At which biaxial strain in the (010) plane does the mean nearest-neighbour distance of Si4Ge11Sn (Pm) come to 2.475 Å, within 0.002 Å? Runs with PBE in CP2K were made to find out. Only the settings -1, 0, +1 and +2 % were available for the runs.

A first run at 0 % gave 2.449 Å.

The value so far was too low. Since stretching a crystal usually moves its atoms apart, the next run used +2 %, which gave 2.474 Å. With this the target was reached within the tolerance. The search took two runs in total.